### Finding the biaxial strain in its plane that gives SnS2 (single layer) a chosen ionisation energy

This section determines the biaxial strain in its plane that brings the ionisation energy of SnS2 (single layer) to 6.81 eV within 0.01 eV. The calculations use PBE in VASP. We can run the calculation only at 0, +0.75, +1.5 and +3 %.

A first calculation at +3 % returns 6.99 eV.

An extreme setting starts the search, and its result exceeds the target. This leaves candidates on one side only. Among them, +0.75 % comes next and gives 6.86 eV.

A linear estimate from the last two runs places the target near −0.12 %. We run at 0 %, the closest available setting, and obtain 6.81 eV.

Here the result reaches the target of 6.81 eV within the tolerance, and the search ends.